Locating the strain along [0001] under uniaxial stress at which NaLiNb2O6 (R3) reaches a set minimum direct gap

Using VASP 6.6.1 with r2SCAN, we vary the strain along [0001] under uniaxial stress for NaLiNb2O6 (R3) until its minimum direct gap comes to 3.71 eV, within 0.01 eV. Before these calculations, all structures were relaxed with a different method, PBE. We can run the calculation at -3, -1.5, 0, +1.5 and +3 %, but not at any other setting.

A first run at 0 % yields 3.65 eV. This is too low, and one run does not show which way to go. A second run at +3 % gives 3.72 eV. That meets the target of 3.71 eV within the tolerance. The search ends after two runs. By interpolation, the setting for exactly 3.71 eV lies near +2.57 %.